## Determination of the biaxial strain in the (001) plane that gives Cu2Sb (P4/nmm) a specified strain normal to the plane

Calculations with PBE in the unnamed plane-wave code are used to find the biaxial strain in the (001) plane that brings the strain normal to the plane of Cu2Sb (P4/nmm) to -0.618 % within 0.100 %. Only the following settings can be evaluated: -1.5, -0.75, +0.75 and +1.5 %.

The search begins at +1.5 %, which gives -1.334 %.

At this stage the result is too low. It is known that a crystal that is stretched in a plane usually gets thinner across it. The search therefore moves to +0.75 %, where the value is -0.648 %. This is within the tolerance of the target, and the search ends.